Which of the crystals with the cubic perovskite structure has the wanted shear modulus

This entry searches 11 crystals with the cubic perovskite structure for one with a shear modulus of 93.32 GPa, within 0.90 GPa. Candidates are calculated one by one with rigid-ion Morse in LAMMPS.

Mean nearest-neighbour distance for each candidate, from earlier calculations:

| candidate | mean nearest-neighbour distance (Å) |
|---|---|
| SrTiO3 | 2.12 |
| CaTiO3 | 2.08 |
| SrGeO3 | 2.07 |
| BaSnO3 | 2.23 |
| ScAlO3 | 1.99 |
| SrZrO3 | 2.25 |
| BaTiO3 | 2.17 |
| CaGeO3 | 2.03 |
| BaZrO3 | 2.27 |
| BaSiO3 | 2.08 |
| MgTiO3 | 2.06 |

For crystals with the cubic perovskite structure, earlier results indicate that the shear modulus is mostly lower where the mean nearest-neighbour distance is larger. The search uses this to decide which candidate to try. The search starts with ScAlO3. The result is 109.83 GPa. The result is above the target. CaTiO3 has a larger mean nearest-neighbour distance (2.08 Å) and is tried next. It gives 105.07 GPa. Too high. Next is a crystal with a larger mean nearest-neighbour distance, SrTiO3 at 2.12 Å. Result: 96.33 GPa. Too high, so the search moves to a larger mean nearest-neighbour distance. BaTiO3 has 2.17 Å and gives 87.75 GPa. The search ended without a match after four runs. The results so far and the search rule place the wanted mean nearest-neighbour distance between 2.12 Å and 2.17 Å. None of the untried candidates falls in that range. The closest result was that of SrTiO3, with 96.33 GPa.